Which of the crystals of space group Cm meets a target minimum direct gap?

This study searches 11 crystals of space group Cm for a minimum direct gap of 3.558 eV within 0.100 eV. Each candidate is evaluated in turn with PBE as implemented in Quantum ESPRESSO.

The volume per atom of each candidate, known from earlier calculations, is listed below.

| candidate | volume per atom (Å³) |
|---|---|
| HfNb2GeO8 | 14.34 |
| Zn2Cd3Se3S2 | 25.61 |
| Al2SiGeO7 | 10.74 |
| Si4GeC5 | 10.83 |
| Y2In3BP6 | 24.06 |
| Al3Ga2Sb2As3 | 26.09 |
| CaSiGe2S5 | 21.74 |
| Al2GaN3 | 11.03 |
| Cd4B3SbO10 | 12.81 |
| In4B3P7 | 19.06 |
| AlGa5N6 | 11.58 |

The choice of candidates is guided by the observation, from earlier results for crystals of space group Cm, that a larger volume per atom tends to coincide with a smaller minimum direct gap.

The initial calculation, for Y2In3BP6, returns a minimum direct gap of 0.303 eV.

The result is below the target, so Si4GeC5, with a smaller volume per atom of 10.83 Å³, is calculated next and gives 2.024 eV.

With the value too low, a smaller volume per atom is sought, and Al2SiGeO7 (10.74 Å³) is selected. It returns 3.509 eV.

This crystal therefore meets the criterion of 3.558 eV, and the search concludes after three runs.